The biaxial strain in the (001) plane needed for a set density of Ni2Cu5 (C2/m)

Goal: the biaxial strain in the (001) plane at which Ni2Cu5 (C2/m) has a density of 8.887 g/cm³, within 0.010 g/cm³. Calculations with CHGNet 0.3.0 in the chgnet package. The settings are limited to 0, +1.2, +2.4 and +3.6 %.

Start at 0 %, giving 9.036 g/cm³. The result so far is too high, and stretching a crystal usually lowers its density. +2.4 % is therefore next and gives 8.918 g/cm³. Moving further the same way, to +3.6 %: 8.864 g/cm³. No setting meets the target. The target of 8.887 g/cm³ lies between the results for +2.4 % and +3.6 %, but neither is within tolerance. Closest is +3.6 %, with 8.864 g/cm³. A straight line between the two results reaches the target at about +3.1 %.

Below is every run from this text, in run order.

```
strain (%),density (g/cm³)
0,9.036
2.4,8.918
3.6,8.864
```